Matching a target formation energy within crystals that contain potassium

We screen 10 crystals that contain potassium for a formation energy of -0.43 eV/atom, allowing 0.03 eV/atom, with sequential PBE calculations in VASP.

All candidates come with a known mean atomic mass, given in the following table.

```
candidate             structure  mean atomic mass (u)
KRe2S6                    Fd-3m                    67
KHgSb                  P6_3/mmc                   120
K2NiAs2                    Cmcm                    57
K8Ag2Au2Bi3Sb                Cm                   104
KAgIBr                      R3m                    88
K2TiCl6                   Fm-3m                    38
K2Au2GeSe4                 Fddd                    96
KBiO3          cubic perovskite                    59
KCoO2                     I-42d                    33
K4P3Cl3                      Cm                    36
```

Earlier results for crystals that contain potassium show that those with a higher mean atomic mass mostly have a higher formation energy, and this guides the choice of candidates. Our first calculation, for K2Au2GeSe4, gives -0.64 eV/atom. Since the result is too low, the next candidate has a higher mean atomic mass. K8Ag2Au2Bi3Sb (104 u) gives -0.41 eV/atom. With this result inside the tolerance, the search identifies this crystal and concludes after two runs.